## Reaching a chosen volume per atom in AlSb (zinc blende) by adjusting biaxial strain in the (111) plane

Our aim is to tune the biaxial strain in the (111) plane until the volume per atom of AlSb (zinc blende) equals 28.30 Å³ within 0.08 Å³, with every step computed using PET-OMat-S+D3(BJ) in UPET 0.3.1. For this question we are restricted to runs at -2, -1, 0, +1 and +2 %.

The search opens with a run at 0 %, and the result is 29.13 Å³. The result up to this point is too high. It is known that stretching a crystal usually gives it more volume, so the setting has to be shifted accordingly, and with −1 % the calculation gives 28.72 Å³.

Drawing a straight line through the two latest results, we expect the target near −2.0 %. We therefore run at −2 %, the closest setting available, and obtain 28.31 Å³. This meets the target of 28.30 Å³ within the tolerance, and so the search is finished.